This record follows a search for the biaxial strain in the (0001) plane that brings the band gap of Bi2Te3 (R-3m) to 0.403 eV, within 0.010 eV. All runs used HSE06@PBE in GPAW. All crystal structures were first relaxed with PBE+D3(BJ), and the calculations were then done on those structures. Keep in mind that runs exist for -1.2, 0, +1.2 and +2.4 % only.

The first run, at 0 %, gives 0.535 eV. The result is above the target. A single run does not tell us the direction, so a second one follows at -1.2 %, giving 0.605 eV. Drawing a straight line through the last two results, we expect the target at about +2.3 %. The run at +2.4 %, the nearest setting we can use, gives 0.399 eV. Since this is within the tolerance, the search is complete.